# Finding the biaxial strain in the (001) plane that gives InS (C2/m) the wanted volume per atom

The question is at which biaxial strain in the (001) plane the volume per atom of InS (C2/m) reaches 22.537 Å³, within 0.004 Å³. We answer it with revPBE+D3(BJ) calculations in CP2K 2026.2. Runs exist for -1, -0.5, 0, +0.5 and +1 %. Those are the only settings we can pick from.

At 0 %, the first calculation comes out at 22.500 Å³. The current value is too low. It is known that stretching a crystal usually gives it more volume. Following that, the next setting is +1 %, with a result of 22.569 Å³. A straight line through the last two results hits the target at roughly +0.54 %. The nearest setting to that is +0.5 %, which gives 22.535 Å³. This result is within the tolerance, which ends the search.

The runs from the steps above are collected in the table below, in order.

```
strain (%),volume per atom (Å³)
0,22.500
1,22.569
0.5,22.535
```